### Setting the biaxial strain in the (010) plane to reach a chosen maximum atomic spin moment in Co3Si2Ge (Cmmm)

For Co3Si2Ge (Cmmm), we search for the biaxial strain in the (010) plane that brings the maximum atomic spin moment to 0.584 μB. A result within 0.009 μB counts as a match. The method is vdW-DF, and the program is SIESTA. The crystal structures were relaxed with PBEsol before these calculations. The runs are limited to -2, -1, 0, +1 and +2 %.

The first run is at 0 %. It gives 0.529 μB. This is too low. One run does not show which way to go. So we make a second run at -2 %. It gives 0.364 μB. Fitting a straight line to the last two runs, we expect the target at about +0.7 %. We run at +1 %, as close as we can get. The result is 0.558 μB. The direction was right, but the step was too small. A run at +2 %, further along, gives 0.581 μB. This is within the tolerance, and the search is finished.